At which biaxial strain in the (0001) plane does the strain normal to the plane of ZrSnO3 (R3m) come to 1.1 %, within 0.1 %? Runs with PBEsol in VASP 6.6.1 were made to find out. Only the settings -1, -0.5, +0.5 and +1 % were available for the runs.

A first run at −0.5 % gave 0.6 %. Because a crystal that is stretched in a plane usually gets thinner across it and the value so far was too low, the setting −1 % was tried next. It gave 1.1 %. This was within the tolerance, and the search ended after two runs.